## Picking a crystal with a given density from crystals that contain aluminium

We are looking for a crystal among 12 crystals that contain aluminium with a density of 4.4 g/cm³, give or take 0.2 g/cm³. Each candidate is calculated in turn with OFR2 in VASP 6.6.1. For each candidate the mean atomic mass is already available:

```
candidate              mean atomic mass (u)
AlAs (rock salt)                       51.0
LuAl2BiO6 (P4/mmm)                     53.4
AlAgO2 (P6_3/mmc)                      41.7
Ba2NbAlO6 (Fm-3m)                      49.1
Ti3Al3Co2IrRu3 (Imm2)                  69.8
Al2O3 (R-3c)                           20.4
AlSb (rock salt)                       74.4
LuYAl2O6 (P4/mmm)                      41.4
Al3BP2N2 (P-4m2)                       22.7
Al3InP4 (Amm2)                         40.0
Al4CuMo (I4/mmm)                       44.6
TiAl5Rh (P4/mmm)                       40.8
```

Among crystals that contain aluminium, a higher mean atomic mass has mostly gone together with a higher density in earlier results, which helps guide the choice here.

We start with Al3BP2N2, which gives 2.9 g/cm³.

Too low, so the next candidate should have a higher mean atomic mass. We take Al3InP4 (40.0 u) and get 3.1 g/cm³.

Since that falls short, we go for a higher mean atomic mass. AlAs, with a mean atomic mass of 51.0 u, gives 4.7 g/cm³.

A linear estimate from the last two results points to a mean atomic mass of roughly 48.9 u. The closest remaining candidate is Ba2NbAlO6, at 49.1 u, which gives 6.5 g/cm³.

The result for Ba2NbAlO6 moved away from the target, against the rule of thumb, so the mean atomic mass is not all that counts here. We carry on with the search. To bring the value down, we choose a crystal with a lower mean atomic mass, namely LuYAl2O6 (41.4 u). The result is 7.0 g/cm³.

The result for LuYAl2O6 went the wrong way, so the mean atomic mass alone does not decide it. We continue with the search. To bring the value down, we choose a crystal with a lower mean atomic mass, namely TiAl5Rh (40.8 u). The result is 4.3 g/cm³.

This is close enough to the target of 4.4 g/cm³, so the search ends with this crystal after six runs.